A target electron affinity among films that contain selenium

The aim is to find, among 15 films that contain selenium, one with an electron affinity of 4.363 eV, within 0.050 eV. Candidates are calculated one by one with PBE+D3(BJ) in VASP. Structures had been relaxed with PBE before these calculations.

From earlier calculations, the band gap is known for every candidate:

\begin{tabular}{lrrr}
\hline
candidate & crystal structure & film & band gap (eV) \\
\hline
ZnHgTeSe(11-20) & R3m & 8.8 Å & 1.046 \\
ZnHgSeS(11-20) & P3m1 & 6.2 Å & 1.600 \\
AlAgSeS(010) & Cc & 12.5 Å & 1.685 \\
Cd2TeSe(11-20) & P3m1 & 9.1 Å & 1.484 \\
HgSe(110) & zinc blende & 11.1 Å & 0.312 \\
Zn3TeSeS(010) & Cm & 6.1 Å & 1.993 \\
ZnHg2SeS2(11-20) & P3m1 & 10.4 Å & 0.784 \\
CdSe(110) & zinc blende & 6.6 Å & 1.453 \\
SnSeS(110) & Imma & 5.4 Å & 0.903 \\
InAgSe2(110) & I-42d & 10.9 Å & 0.922 \\
MgCdSe2(11-20) & P3m1 & 8.6 Å & 2.060 \\
NaGaSe2(101) & I4/mcm & 9.9 Å & 1.905 \\
Zn5Se3S2(100) & I-4m2 & 8.0 Å & 1.973 \\
NaBiSeS(100) & Pmn2\_1 & 8.4 Å & 0.622 \\
ZnIn2Se4(101) & I-42m & 5.2 Å & 1.378 \\
\hline
\end{tabular}

In earlier results for films that contain selenium, band gap and electron affinity mostly move in opposite directions. A candidate with a larger band gap is therefore expected to have a smaller electron affinity.

NaGaSe2(101) comes first. Its electron affinity is 3.460 eV.

The last result is too low. A smaller band gap points to ZnHg2SeS2(11-20) (0.784 eV), which gives 4.775 eV.

By a straight line through the two latest results, the target lies near a band gap of 1.135 eV. ZnHgTeSe(11-20), at 1.046 eV, is nearest and gives 4.245 eV.

The last two results, joined by a straight line, reach the target at a band gap of about 0.988 eV. Of those left, InAgSe2(110) (0.922 eV) is closest. It gives 4.695 eV.

The search ends here without a match. Going by the results so far and the search rule, the wanted crystal should have a band gap between 0.922 eV and 1.046 eV. None of the untried candidates falls in that range. The closest result was that of ZnHgTeSe(11-20), at 4.245 eV.